# Search over share of Si replaced by C for a target mean nearest-neighbour distance in Si (P4_32_12)

We looked for the share of Si replaced by C at which Si (P4_32_12) has a mean nearest-neighbour distance of 1.55 Å, to within 0.04 Å, using r2SCAN in GPAW 26.7.0. Calculations could be set up at 0, 33.3, 58.3, 75 and 100 % and at no other settings.

The first run, at 58.3 %, gave 1.73 Å. Because the value was too high and one run gave no direction, we made a second run at 33.3 %. It came out at 1.93 Å. Drawing a straight line through the last two results put the target near 81 %. The closest setting we could use was 75 %. It gave 1.67 Å. A straight line through the last two runs reached the target at about 94 %. The nearest available setting was 100 %, which gave 1.57 Å. It lay within the tolerance, and the search stopped there.